The goal is to find the biaxial strain in the (001) plane at which the density for Li2O (antifluorite) comes to 1.96 g/cm³, within 0.01 g/cm³. I ran PBE calculations in Quantum ESPRESSO 7.5 at several settings. The calculations can only be done at 0, +1.2, +2.4 and +3.6 %. Any answer has to come from that set.

First run: 0 %, giving 2.00 g/cm³. The current value is too high, and stretching a crystal usually lowers its density. That makes +2.4 % the sensible next step. It gave 1.92 g/cm³. Drawing a straight line through the last two results puts the target at roughly +1.2 %. The closest available setting, +1.2 %, gives 1.96 g/cm³. That sits within the tolerance of the target, so no further runs are needed. Total: three runs.